# Search over strain along [100] under uniaxial stress for a set volume per atom of BaPO3 (P2_1/c)

The question is which strain along [100] under uniaxial stress brings the volume per atom of BaPO3 (P2_1/c) to 17.50 Å³, within 0.01 Å³. Calculations with PBEsol in Quantum ESPRESSO 7.5 answer it. Runs are possible only at -1.5, 0, +1.5 and +3 %.

First setting: −1.5 %. Result: 17.41 Å³. So far the result is too low. Since stretching a crystal usually gives it more volume, the next setting is +1.5 %. It gave 17.58 Å³. A straight line through the last two results points to roughly +0.1 %. The next run uses 0 %, the nearest setting. It yields 17.50 Å³. The value falls inside the tolerance. The search took three runs in all.